### Selecting a crystal from crystals of space group Pm by its band gap

Using rSCAN in Quantum ESPRESSO, I calculate the band gap of 10 crystals of space group Pm one at a time until one reaches 1.10 eV within 0.20 eV. Before these calculations, I relaxed the crystal structures with PBEsol.

I start from the known mean atomic mass of the candidates, listed here.

```
candidate	mean atomic mass (u)
MgZn2CdO4	41.43
MgZn2CdS4	49.46
ZrTi2PtSi4	61.80
ZrTiSi2O8	26.94
ZrHfSi2O8	37.82
TiNb5W2C4	77.34
Nb3Pd4WSi4	83.38
MgZn4Cd3O8	46.94
Nb3Pt4WSi4	112.93
Ta2NbVO10	47.55
```

Earlier results for crystals of space group Pm show that those with a higher mean atomic mass mostly have a smaller value of band gap. I use this to choose the next candidate. The search begins with MgZn4Cd3O8. Its band gap is 0.72 eV. Below the target. A crystal with a lower mean atomic mass comes next, MgZn2CdO4 with 41.43 u, giving 1.23 eV. That matches the target of 1.10 eV within the tolerance, and I stop after two runs.